Target: an in-plane stress of 2.8 GPa for SiGe (P3m1), within 0.6 GPa. The biaxial strain in the (11-20) plane is varied in Tersoff runs with LAMMPS. The only available settings are -3, -1.5, +1.5 and +3 %.

At -1.5 %, the first run gives -3.0 GPa. The value so far is too low. Since more stretching needs more tensile stress, the next run uses +3 %, which gives 5.1 GPa. The linear estimate from the last two runs is about +1.7 %, so the next run is at +1.5 %, the nearest setting: 2.7 GPa. This meets the target of 2.8 GPa within tolerance, and no further runs are needed.